**The pressure at which Li5Cl2F3 (R-3m) reaches the wanted density**

For Li5Cl2F3 (R-3m), we want a density of 2.627 g/cm³ (within 0.010 g/cm³) and ask which pressure gives it. Calculations with PET-OMAD-S+D3(BJ) in UPET 0.3.1 were used to find out. Our choice was restricted to the settings we could actually run, which were 0, 1.5, 3 and 6 GPa.

We started at 1.5 GPa and got 2.560 g/cm³. Our current value is too low. From physics we expect that pressure raises the density. Following that, we chose 6 GPa, and it gave 2.745 g/cm³. A straight line through the last two runs reaches the target at about 3.1 GPa. The nearest setting we can use is 3 GPa, and it gives 2.626 g/cm³. That is within the tolerance, so the search stops here.